This brief looks among 12 films that contain oxygen for one with a band gap of 3.923 eV, with a tolerance of 0.100 eV. Runs use HSE06 in the unnamed code, one candidate at a time.

For each candidate, the mean nearest-neighbour distance is already known from earlier calculations:

| candidate | crystal structure | film | mean nearest-neighbour distance (Å) |
|---|---|---|---|
| CoAs2O6(10-11) | P-31m | 6.1 Å | 1.7929 |
| ZnGeO3(10-11) | R-3 | 4.1 Å | 1.8764 |
| Li2O(001) | Pnma | 11.7 Å | 1.8923 |
| Mg2V2O7(110) | C2/m | 5.0 Å | 1.7493 |
| MgVO3(010) | Cmcm | 20.3 Å | 1.8122 |
| Sr3Al2O6(101) | I4/mmm | 7.4 Å | 2.0123 |
| Ag2SO3(001) | P2_1/c | 9.4 Å | 1.7633 |
| Y2ZnNiO6(11-20) | R-3 | 5.4 Å | 1.9226 |
| Ca2Ge3O8(110) | C2/m | 5.1 Å | 1.8335 |
| NbGaO4(001) | P2/c | 7.4 Å | 1.8788 |
| In2O3(11-20) | R-3c | 5.5 Å | 2.0703 |
| Mg4VO5(001) | I4/m | 6.4 Å | 2.0856 |

I rely on a trend from earlier results for films that contain oxygen: those whose mean nearest-neighbour distance is larger mostly have a band gap that is smaller.

The search begins with Mg4VO5(001), with a band gap of 1.540 eV. Below the target, so the next candidate should have a smaller mean nearest-neighbour distance. Ca2Ge3O8(110), at 1.8335 Å, gives 4.866 eV. A straight line through the last two results puts the target at a mean nearest-neighbour distance of about 1.9050 Å. Of those left, Li2O(001) comes nearest (1.8923 Å), and it gives 3.894 eV. This crystal meets the target, which ends the search after three runs.